**A target work function among films that contain sulfur**

Using the unnamed code with PBEsol, the workflow calculates the work function of 12 films that contain sulfur one by one until it finds a value of 2.8 eV, within 0.1 eV. Earlier calculations already provide the mean nearest-neighbour distance for every candidate, and these values are collected in the following table.

| candidate | crystal structure | film | mean nearest-neighbour distance (Å) |
|---|---|---|---|
| V5S2O8(100) | – | 11 Å, S at the surface | 1.90 |
| Hf3As2S3(10-10) | P-62m | 18.5 Å | 2.50 |
| Ta10Si2C3S5(11-20) | – | 8 Å, Si at the surface | 2.26 |
| CuSiAsS(11-20) | R3m | 5.6 Å | 2.21 |
| Zr2S(11-20) | CdI2 type | 3.5 Å | 2.56 |
| MnFeSeS(11-20) | R3m | 5.2 Å | 2.25 |
| CsCrS2(11-20) | R-3m | 5.5 Å | 2.55 |
| Cs2Pt3Se2S2(110) | Fmm2 | 8.4 Å | 2.59 |
| GdS(110) | rock salt | 5.9 Å | 2.71 |
| Cd2SeS(100) | P4/nmm | 6.0 Å | 2.65 |
| Sr2CoCu2S2O2(100) | I4/mmm | 7.6 Å | 2.18 |
| Pb5S2O8(010) | – | 15 Å, S at the surface | 2.18 |

Since, among films that contain sulfur, the work function has mostly been smaller where the mean nearest-neighbour distance is larger, the workflow takes this into account when choosing the next candidate.

Starting the search, Ta10Si2C3S5(11-20) is calculated first and gives 4.6 eV. With the last result too high, GdS(110) is chosen next for its larger mean nearest-neighbour distance of 2.71 Å. Its calculation gives 2.8 eV. This crystal satisfies the target within the tolerance, which ends the search after two runs.